Which of 14 crystals of space group F-43m has a formation energy of -2.8336 eV/atom, within 0.1000 eV/atom? We calculate formation energy for one candidate at a time, at the PBEsol level with VASP.

Previously calculated values of the mean nearest-neighbour distance for all candidates are collected in the table that follows.

```
candidate,mean nearest-neighbour distance (Å)
BaCaZrTiO6,2.147
Ni2CuSn,2.559
CuAgAuSn,2.810
Fe2PtSi,2.519
Li2HgBi,3.060
ReTeS,2.487
CsRbPbCl6,2.784
Ge7Sn8C,2.516
Li2ZnGe,2.630
TiTaW2,2.753
KLaTiNbO6,2.128
KLaHfNbO6,2.173
ZrTaV4,2.674
MgIn4CuS8,2.435
```

Within crystals of space group F-43m, previous results link a larger mean nearest-neighbour distance mostly to a higher formation energy. The next candidate is chosen with this in mind.

The calculation for TiTaW2 comes first and returns -0.0452 eV/atom.

Since the value is too high, BaCaZrTiO6 is tried next, having a smaller mean nearest-neighbour distance of 2.147 Å. It yields -3.2527 eV/atom.

Following a straight line through the last two results points to a mean nearest-neighbour distance of roughly 2.226 Å. The nearest candidate, KLaHfNbO6 with 2.173 Å, gives -3.0594 eV/atom.

A larger mean nearest-neighbour distance is needed, and MgIn4CuS8 (2.435 Å) is calculated next, returning -0.6377 eV/atom.

The search concluded without a match. Based on the results obtained and the rule guiding the selection, the desired crystal should have a mean nearest-neighbour distance between 2.173 Å and 2.435 Å, yet none of the remaining untried candidates falls within this range. The closest computed value, -3.0594 eV/atom, was found for KLaHfNbO6.